Search among 13 crystals of two elements for a volume per atom of 14.966 Å³, within 0.700 Å³. Each candidate is calculated separately with r2SCAN, using the unnamed plane-wave code.

The table below gives the known mean atomic mass of each candidate.

```
candidate,structure,mean atomic mass (u)
EuB6,Pm-3m,31.0
TaPd3,I4/mmm,125.1
CaIn2,P6_3/mmc,89.9
Al3O4,Imma,20.7
MgBe3,P-6m2,12.8
SiSn,rock salt,73.4
Al5Co,I4/mcm,32.3
Sr2N,R-3m,63.1
Cu2Au,cubic Laves,108.0
Cu3Si,I4/mmm,54.7
SiC,P3m1,20.0
TaW7,Pm-3,183.5
ZrP2,P6/mmm,51.1
```

Within crystals of two elements, earlier results show that candidates with a higher mean atomic mass mostly have a larger volume per atom. The next candidate is chosen accordingly. We start with Al3O4. The result is 9.514 Å³. The last result is too low, so the next candidate has a higher mean atomic mass: Sr2N, with 63.1 u. It gives 29.800 Å³. A straight line through the last two results puts the target at a mean atomic mass of about 32.1 u. Of the remaining candidates, Al5Co comes nearest (32.3 u). It gives 15.293 Å³. This is the crystal that was looked for. The search took three runs.